Target: a pressure of -1.3 GPa (tolerance 0.1 GPa) for ZnF2 (rutile), to be reached by adjusting the uniaxial strain along x. Method PBE, code unnamed. The choice of setting is restricted to +0.6, +1.2, +1.8, +2.4 and +3 %.

At +0.6 %, the result is -0.5 GPa. Stretching a crystal lowers the pressure in it. With the value too high, +1.2 % is the next setting, and it yields -1.0 GPa.

From the last two runs, a linear estimate gives roughly +1.56 %. The closest setting that can be used is +1.8 %. It yields -1.5 GPa. Result: no setting within tolerance. Best available is +1.8 % at -1.5 GPa. The target of -1.3 GPa falls between +1.2 % and +1.8 %, and a linear fit between them gives about +1.56 %.